Runs with GFN1-xTB in tblite were carried out on GeSn (R-3m) to find the biaxial strain in the (0001) plane that gives a volume per atom of 28.360 Å³, within 0.070 Å³. Calculations can be carried out only at the following settings: -1.5, 0, +1.5 and +3 %.

A first run was made at +3 %, giving 29.424 Å³. With the value so far being too high, the search is moved towards 0 %, because stretching a crystal usually gives it more volume. This run gives 28.399 Å³. The tolerance is met, so the search is ended here.